The strain along [001] under uniaxial stress at which In2AsP (P-4m2) attains a specified uniaxial stress

The uniaxial stress of In2AsP (P-4m2) is to be brought to −1.0 GPa, within 0.1 GPa, by adjusting the strain along [001] under uniaxial stress. All runs use PET-OMAD-S in UPET 0.3.1. The runs were restricted to -2, -1, +1 and +2 %, and no other settings can be evaluated.

The search begins at +2 %, which gives 1.1 GPa. At this stage the result is too high. It is known that more stretching needs more tensile stress. The search therefore moves to −1 %, where the value is −0.5 GPa. A straight line through the last two runs reaches the target at about −1.9 %. The nearest available setting, −2 %, gives −0.9 GPa. The value is sufficiently close to the target of −1.0 GPa, and the search is complete after three runs.